**Selecting from crystals that contain cadmium by volume per atom**

Sought: a crystal among 11 crystals that contain cadmium with a volume per atom of 30.989 Å³, to within 0.700 Å³. Calculations use PBEsol in Quantum ESPRESSO 7.5, one candidate after another.

Each candidate comes with a known mean atomic mass:

| candidate | mean atomic mass (u) |
|---|---|
| ZnCdO2 (Pmn2_1) | 52.45 |
| ZnCdC2O6 (R-3) | 29.78 |
| Zn2CdO3 (Cm) | 48.53 |
| CdAgSb (half-Heusler) | 114.01 |
| ZnCd3Se4 (P3m1) | 89.81 |
| Zn2Cd2SO3 (P4/mmm) | 54.45 |
| InCdSbSe (R3m) | 106.99 |
| MgZn2CdTe4 (Cm) | 97.23 |
| Cd3HgSeS3 (P3m1) | 89.12 |
| Ca3MgCdO5 (Imm2) | 33.69 |
| MgCdO2 (P-4m2) | 42.18 |

Earlier results for crystals that contain cadmium link mean atomic mass and volume per atom: where the mean atomic mass is higher, the volume per atom is mostly larger. This rule guides the search. Calculated first, MgCdO2 gives a volume per atom of 13.919 Å³. Since the value is too low, InCdSbSe follows, with its higher mean atomic mass of 106.99 u. The result is 31.397 Å³. This crystal meets the target within the tolerance, which ends the search.